# Searching among crystals that contain nitrogen for a chosen elastic constant C44

Here, 10 crystals that contain nitrogen are candidates for an elastic constant C44 of 171.5 GPa, with a tolerance of 5.0 GPa. Their elastic constants C44 are calculated singly with PET-OMat-S, run in UPET, until one fits.

Earlier calculations provide the volume per atom of each candidate, as listed below.

\begin{tabular}{lrr}
\hline
candidate & structure & volume per atom (Å³) \\
\hline
Zr2TaN3 & P-3m1 & 11.63 \\
ZrHf2CN2 & P3m1 & 12.16 \\
Ti4Cr2CN & P-3m1 & 12.76 \\
Hf3Sn3N8 & R3 & 15.64 \\
Hf4Ti3C3N4 & I4mm & 11.27 \\
Nb2N3 & P-3m1 & 10.68 \\
VMoN2 & P-6m2 & 9.42 \\
HfMoN & P3m1 & 13.78 \\
HfTaNbN3 & P3m1 & 11.18 \\
Sc3In2N5 & R-3m & 12.12 \\
\hline
\end{tabular}

Among crystals that contain nitrogen, previous calculations indicate that a larger volume per atom usually goes with a lower elastic constant C44. This trend informs which candidate to examine next. The first calculation, for Hf4Ti3C3N4, yields 149.7 GPa. Since the value is too low, the next candidate should have a smaller volume per atom. Nb2N3, with 10.68 Å³, gives 146.8 GPa. Here the rule of thumb fails: Nb2N3 moves the result away from the target, showing that the volume per atom does not tell the whole story. The search carries on. With the value below the target, VMoN2 is chosen for its smaller volume per atom of 9.42 Å³. Its result is 171.8 GPa. That matches the target of 171.5 GPa, so this crystal is the one being looked for.